We searched for the pressure at which H2C5S2N2 (P2_1/c) had a volume per atom of 12.822 Å³, allowing a deviation of 0.100 Å³. All runs used r2SCAN+D3(BJ) in the unnamed plane-wave code. We restricted ourselves to 0, 2, 4 and 6 GPa, because no calculations could be carried out at any other setting.

The first run, at 4 GPa, gave 10.855 Å³. We were too low at this stage. Since pressure lowers the volume per atom, we moved to 2 GPa, on the side that should correct this. That run gave 11.534 Å³. A linear estimate from the last two runs put the target near -1.8 GPa. We used 0 GPa, the closest setting we could take, and obtained 12.833 Å³. This met the target of 12.822 Å³ within the tolerance, so we stopped.